### Finding the strain along [0001] under uniaxial stress that gives LiMg2 (P6_3/mmc) the wanted volume per atom

We want to find the strain along [0001] under uniaxial stress at which LiMg2 (P6_3/mmc) has a volume per atom of 21.68 Å³, give or take 0.04 Å³. To find it, we run PBEsol in SIESTA. We can only run the calculation at a fixed set of settings, namely -2, -1, 0, +1 and +2 %.

At 0 %, the first calculation comes out at 21.25 Å³.

The value so far is too low. We know that stretching a crystal usually gives it more volume, so the next setting should lie on the side that corrects this. That points to +1 %, which gives 21.44 Å³.

A linear estimate from the last two points puts the target near +2.3 %. So we go to +2 %, the closest available setting, and get 21.65 Å³.

That is within the tolerance, so the search ends here, after three runs.